Matching a desired effective hole mass within a set of crystals of two elements

The question here is which of 10 crystals of two elements has an effective hole mass of 0.25 mₑ, to within 0.06 mₑ. I calculated the effective hole mass of the candidates one after another with LDA, using CP2K. The crystal structures were relaxed beforehand with PBE. Table 1 lists the band gap of each candidate, taken from earlier calculations.

| candidate | structure | band gap (eV) |
|---|---|---|
| MgO | P6_3mc | 3.1 |
| La2O3 | Ia-3 | 3.4 |
| Si2Ge | Cm | 0.4 |
| ZrO2 | Pbcn | 4.1 |
| ZnS | R3m | 1.8 |
| TiO2 | Pbca | 2.2 |
| Ga2Se3 | Cc | 0.8 |
| ZnS | P6_3mc | 1.7 |
| Si7Ge3 | Cm | 0.5 |
| CdS | P6_3mc | 0.7 |

Among crystals of two elements, a larger band gap has in earlier calculations mostly gone together with a larger effective hole mass, and I relied on this to choose the next candidate.

The first candidate was MgO, for which I obtained an effective hole mass of 0.94 mₑ. This is too high, so I turned to a crystal with a smaller band gap: ZnS (R3m), whose band gap is 1.8 eV. It gave 0.35 mₑ. Drawing a straight line through the two most recent points, I expect the target at a band gap of roughly 1.6 eV. I therefore calculated ZnS (P6_3mc), whose band gap of 1.7 eV is the closest left, and obtained 0.35 mₑ. The value exceeds the target. I therefore chose a candidate with a smaller band gap, namely Ga2Se3 (0.8 eV), and obtained 0.27 mₑ. This matches the target of 0.25 mₑ within the tolerance, so the search ended here after four runs.